At which strain along [1-100] under uniaxial stress does the volume per atom of AlIn5AsP5 (P3m1) come to 25.145 Å³, within 0.010 Å³? I answered this with PET-OMAD-S calculations in UPET 0.3.1. The settings are limited to 0, +0.8, +1.6 and +2.4 %, so any run has to use one of them.

The search began at 0 %, with a result of 24.971 Å³. The value so far is too low. Since stretching a crystal usually gives it more volume, I moved to +0.8 %, which gave 25.060 Å³.

Following a straight line through the last two runs leads to about +1.56 %. The nearest available setting, +1.6 %, gave 25.147 Å³. Since this lies within the tolerance, no further runs were needed. The search took three runs in total.